**Tuning the mean nearest-neighbour distance of Cd4HgSe4S (R3m) by pressure**

The question was at which pressure the mean nearest-neighbour distance of Cd4HgSe4S (R3m) reached 2.5292 Å, within 0.0040 Å. I answered it with calculations using PBEsol in Quantum ESPRESSO. Only the settings 0, 2, 4 and 6 GPa were available for runs, so I could not check anything in between.

The first run, at 0 GPa, gave 2.6060 Å.

With the result too high, I used the fact that pressure usually brings the atoms closer together to pick the side of the next step. 4 GPa gave 2.5519 Å.

From a linear estimate based on the last two runs, the target lay at about 5.7 GPa. I used 6 GPa, the nearest setting available, and got 2.5298 Å.

That was within the tolerance of the target, so the search stopped there.